## Si3Ge (P3m1): finding the pressure that gives a chosen maximum zone-centre phonon frequency without LO shift

Which pressure gives Si3Ge (P3m1) a maximum zone-centre phonon frequency without LO shift of 479 cm⁻¹, within 1 cm⁻¹? To find out, we ran revPBE calculations in VASP 6.6.1 at several settings. The calculations are restricted to the following settings: 0, 0.5, 1 and 2 GPa.

The initial setting is 0 GPa, and it gives 476 cm⁻¹. With the first run at the extreme setting and its value too low, there is no room to move outward. The search proceeds with 0.5 GPa and obtains 479 cm⁻¹. The search is therefore complete after two runs.